The task is to find the biaxial strain in the (0001) plane at which the band gap of Sn4Se3S5 (P3m1) reaches 0.303 eV, within 0.008 eV. Calculations with PBE+D3(BJ) in GPAW answer it. Only -1.5, -1, -0.5 and 0 % can be used. Other settings are not available for runs.

First run: at 0 %, the value is 0.324 eV. Run one sat at the edge of the available settings. It came out too high. The remaining candidates all lie on one side. Next is -0.5 %. Its value is 0.285 eV. Settings -0.5 % and 0 % are adjacent. One result lies above 0.303 eV and the other below. Neither falls within the tolerance. The search stops here. The nearest result is 0.285 eV, from -0.5 %. A straight-line estimate for the target is about -0.27 %.